Problem: which of 11 crystals that contain germanium has a formation energy of -2.03 eV/atom, to within 0.07 eV/atom? We calculate the formation energy with PBE+U in VASP, one candidate at a time. The following table gives the known mean atomic mass of each candidate.

| candidate | structure | mean atomic mass (u) |
|---|---|---|
| Na2FeGe2O6 | Fdd2 | 31.2 |
| MnCdGeO5 | C2/c | 40.0 |
| Fe6PtGe2O9 | I-42m | 45.5 |
| Gd3AlFe2Ge2 | Cmcm | 94.5 |
| Nd3Fe5GeO14 | P3 | 43.9 |
| EuFe2Co2Ge2 | Pnnm | 75.3 |
| GdCo4Ge2Sn4 | Fmm2 | 92.1 |
| Eu3In4Ge | I4/mcm | 123.5 |
| CoAg2GeO4 | Pc | 51.4 |
| Gd2Co2IrGe5 | Ima2 | 98.8 |
| CoAgGe2O6 | C2/c | 40.8 |

Among crystals that contain germanium, a higher mean atomic mass has so far mostly gone with a higher formation energy. This guides the choice of the next candidate. Starting with Gd3AlFe2Ge2, we find a formation energy of -0.41 eV/atom. That is too high, so the next candidate has a lower mean atomic mass: Na2FeGe2O6, with 31.2 u. It gives -2.04 eV/atom. The calculation for Na2FeGe2O6 gives -2.04 eV/atom, which meets the target of -2.03 eV/atom, after two runs.